**Setting the longitudinal speed of sound of TlBiS2 (R-3m) by varying the pressure**

Calculations with PBEsol in VASP 6.6.1 are used to find the pressure at which TlBiS2 (R-3m) has a longitudinal speed of sound of 3.582 km/s, to within 0.020 km/s. Calculations are available for 0, 2, 4 and 6 GPa only.

A first run at 0 GPa gives 3.260 km/s. Since the value at the extreme setting was already too low, the search is limited to the settings on one side. 2 GPa is tried next and gives 3.425 km/s.

Linear estimation from the last two results gives about 3.9 GPa. At 4 GPa, the nearest setting available, 3.576 km/s is obtained. This is within the tolerance, and the search is ended.

The runs are summarised in the following table, in the order in which they were carried out.

| pressure (GPa) | longitudinal speed of sound (km/s) |
|---|---|
| 0 | 3.260 |
| 2 | 3.425 |
| 4 | 3.576 |